Finding the biaxial strain in the (0001) plane that gives NaInO2 (R-3m) a target minimum direct gap

The goal is the biaxial strain in the (0001) plane that brings the minimum direct gap of NaInO2 (R-3m) to 1.97 eV, within 0.01 eV. We calculate with PBE in VASP. The data set contains runs at 0, +0.8, +1.6 and +2.4 % only.

We start at +2.4 % and obtain 1.83 eV. The search opens at the extreme setting, and the result falls short of the target. Settings on one side are all that is left, and the next run, at +1.6 %, yields 1.88 eV.

A straight line through the last two runs reaches the target at about +0.16 %. The nearest available setting is 0 %, which gives 1.97 eV. The result is close enough to the target, and no further run is needed.